We search 12 crystals that contain lead for one with an effective electron mass of 0.22 mₑ to within 0.05 mₑ. Candidates are calculated one after another using PBEsol in VASP 6.6.1. For each candidate, the band gap from earlier calculations is given in the table below.

```
candidate  structure  band gap (eV)
Sn2Pb3O7      I4/mmm           1.86
ZrSnPb2O6         Pm           2.46
NbPb2BiO6       Amm2           1.54
MoPb2O5         C2/m           2.65
Zr2SnPbO6       Pmm2           1.53
GePbSeS       Pmn2_1           0.31
Ag2PbP2O7        P-1           2.07
CaHf2PbO6       P4mm           2.96
Sr2ZrPbO6       P4mm           0.94
Ge3PbO8         C2/m           0.33
SnPbBi2O6        R32           0.78
Ti3PbO8         Cmmm           0.94
```

Earlier results for crystals that contain lead show that those with a larger band gap mostly have a larger effective electron mass. This tendency guides the choice among the candidates.

Starting with NbPb2BiO6, we obtain an effective electron mass of 0.54 mₑ. The value exceeds the target, so we turn to a smaller band gap and calculate Sr2ZrPbO6 (0.94 eV), which yields 0.24 mₑ. This value agrees with the target of 0.22 mₑ within the tolerance, so this crystal is the one looked for.